Among 12 barium-doped crystals that contain oxygen, one with a substitution energy of 3.03 eV, within 0.30 eV, is sought. The substitution energy is calculated for one candidate after another with r2SCAN in the unnamed code.

Earlier calculations give the following values of the change in volume per atom for the candidates.

```
candidate	crystal structure	defect	change in volume (%)
KNbO3	Amm2	Ba-doped, cell of 30 atoms	-0.57
LaYO3	R32	Ba-doped, cell of 30 atoms	2.79
SrHfO3	I4/mcm	Ba-doped, cell of 40 atoms	0.85
KPd2O3	R-3m	Ba-doped, cell of 48 atoms	0.50
Sr2TiFeO6	Fm-3m	Ba-doped, cell of 40 atoms	1.00
LaN3O6	R3m	Ba-doped, cell of 50 atoms	2.66
MgO2	Pa-3	Ba-doped, cell of 48 atoms	5.04
LaTaO4	Cmc2_1	Ba-doped, cell of 24 atoms	1.94
La2O3	Ia-3	Ba-doped, cell of 40 atoms	1.16
CaWO4	I4_1/a	Ba-doped, cell of 24 atoms	7.29
SrMoO4	I4_1/a	Ba-doped, cell of 48 atoms	1.84
SrSiO3	cubic perovskite	Ba-doped, cell of 40 atoms	1.43
```

The choice is guided by earlier results for barium-doped crystals that contain oxygen, in which those with a larger change in volume per atom mostly have a higher substitution energy.

A substitution energy of 0.24 eV is obtained for the first candidate, Ba-doped SrMoO4.

The value lies below the target. The next candidate, Ba-doped LaYO3, has a larger change in volume per atom (2.79 %) and yields 4.70 eV.

With a straight line through the last two results, the target is placed at a change in volume per atom of about 2.43 %. Of the candidates left, Ba-doped LaN3O6 is nearest, at 2.66 %, and the result is 2.95 eV.

This crystal is therefore the one sought, and the search is ended.